### Selecting among crystals that contain tin by volume per atom

We screened 9 crystals that contain tin for a volume per atom of 24.08 Å³, within 0.60 Å³, by calculating one candidate at a time with r2SCAN in VASP. The following table contains the mean atomic mass of all candidates, which was known in advance.

```
candidate	structure	mean atomic mass (u)
Sn4PbTe5	I4/mmm	132.0
AuSn8Sb	C222	126.8
ZnCdSnPbAs4	I-4	100.4
Sr3Zr2SnO9	Cmmm	47.2
SnPb3Se4	Pmm2	132.0
Hf2TiSnO8	I-42m	54.3
MgSn3	P6_3/mmc	95.1
KAgSnF6	F-43m	42.2
ZnSn2S3	P-3m1	66.5
```

Previous results on crystals that contain tin showed the mean atomic mass and the volume per atom mostly rising together, those with a higher mean atomic mass having a larger volume per atom. This guided the search. We began with KAgSnF6, which gave 18.44 Å³. This result was too low, so a crystal with a higher mean atomic mass was taken next: ZnSn2S3, with 66.5 u, gave 21.61 Å³. Drawing a straight line through the last two results gave an estimated mean atomic mass of about 85.4 u. The closest remaining candidate was MgSn3, with 95.1 u, which gave 25.35 Å³. The search terminated after three runs without identifying the wanted crystal. Its mean atomic mass was constrained by the results and the guiding rule to lie between 66.5 u and 95.1 u, yet the untried candidates all lay outside this range. The result closest to it was 25.35 Å³, obtained for MgSn3.